We search for the pressure that brings the minimum direct gap of PbTiO3 (P4mm) to 1.989 eV within 0.040 eV, using r2SCAN in VASP 6.6.1. Runs are available at 0, 4, 8 and 12 GPa and at no other setting.

Our first run uses 0 GPa and returns 2.846 eV. With the first run at an end setting already too high, the search continues in the one direction left open. It tries 4 GPa and obtains 2.240 eV. Still short of the target, we push on in the same direction to 8 GPa, which gives 2.070 eV. The last step goes the right way but not far enough, so we continue to 12 GPa. It gives 1.963 eV. That meets the target of 1.989 eV within the tolerance, and the search stops after four runs.